In this exercise, we look for the biaxial strain in the (0001) plane at which HfS2 (CdI2 type) has a band gap of 0.96 eV, to within 0.01 eV. The calculations use PBE+D3(BJ) in GPAW 26.7.0. The settings you can choose from are 0, +0.8, +1.6 and +2.4 %, and nothing in between can be run.

We start at +0.8 % and get 0.88 eV.

The result is too low, but a single run cannot tell us which way to move. A second run at +1.6 % gives 0.92 eV.

The linear estimate from the last two runs is about +2.40 %. Of the available settings, +2.4 % is nearest. It gives 0.96 eV.

The result is within the tolerance, and the search is finished after three runs.